# Search among crystals that contain phosphorus for a specified band gap

The question addressed here is which of 11 crystals that contain phosphorus reaches a band gap of 1.525 eV, with a tolerance of 0.060 eV. It is answered by calculating the band gap with PBE in CP2K, candidate by candidate. The calculations start from structures that had already been relaxed at the PBEsol level.

The values of the mean atomic mass, known beforehand for all candidates, are given in the table below.

| candidate | structure | mean atomic mass (u) |
|---|---|---|
| ScTaSbP | P-6m2 | 95 |
| AlGa4InP6 | R3 | 51 |
| AlGa2In2P5 | R3m | 55 |
| Cu3Hg3P4 | P-43m | 92 |
| AlIn2P3 | P-3m1 | 58 |
| Nb3P | I-42m | 77 |
| Ga2AsP | Cm | 61 |
| Cd3SbP | Pmm2 | 98 |
| Sn2PClO4 | Ama2 | 46 |
| In7As3P4 | Cm | 82 |
| GaIn2P3 | Cm | 65 |

In earlier results for crystals that contain phosphorus, those with a higher mean atomic mass have, for the most part, a smaller band gap. The selection of candidates takes this into account.

1. The search begins with AlIn2P3, for which the calculated band gap is 0.000 eV.
2. With the value too low, Sn2PClO4 is chosen next for its lower mean atomic mass of 46 u. The calculation returns 2.592 eV.
3. A straight line through the last two results puts the target at a mean atomic mass of about 51 u. Among the remaining candidates, AlGa4InP6 comes nearest, with 51 u, and it gives 1.313 eV.

After three runs, the search is closed without a result. The rule used to select candidates, taken together with the values already computed, places the required mean atomic mass between 46 u and 51 u. No untried candidate lies in this range. Of the crystals examined, AlGa4InP6 came nearest, with 1.313 eV.